The question is which of 8 crystals that contain antimony has an estimated Vickers hardness of 4.5 GPa, within 0.1 GPa. I calculated the estimated Vickers hardness for one candidate at a time, with PET-OMat-S in UPET. Earlier calculations give the bulk modulus of each candidate. Here they are:

| candidate | bulk modulus (GPa) |
|---|---|
| Al3GaSb2As2 (Amm2) | 55.4 |
| AlGa4Sb2As3 (R3m) | 51.8 |
| Al2GaInSb3As (Pm) | 47.6 |
| Ga2InSb3 (P6_3mc) | 40.1 |
| Al3GaSb3As (R3m) | 51.2 |
| AlGa2Sb3 (I-4m2) | 47.2 |
| Al2Ga2SbAsP2 (P-4) | 64.6 |
| GaB3SbAs3 (R3m) | 94.9 |

Earlier results for crystals that contain antimony show that those with a higher bulk modulus mostly have a higher estimated Vickers hardness. I used that to choose among the candidates.

Al2Ga2SbAsP2 came first. Its estimated Vickers hardness is 6.0 GPa.

The result is above the target. I moved to a crystal with a lower bulk modulus, AlGa4Sb2As3 with 51.8 GPa. It comes out at 4.8 GPa.

A straight line through the last two points suggests a bulk modulus of about 48.6 GPa. So I took Al2GaInSb3As, at 47.6 GPa, the closest remaining match. That gives 4.0 GPa.

The linear estimate from the last two results points to a bulk modulus near 50.2 GPa. The closest remaining candidate is Al3GaSb3As, with 51.2 GPa. Its result is 4.5 GPa.

This is the one. The search among the crystals stops here.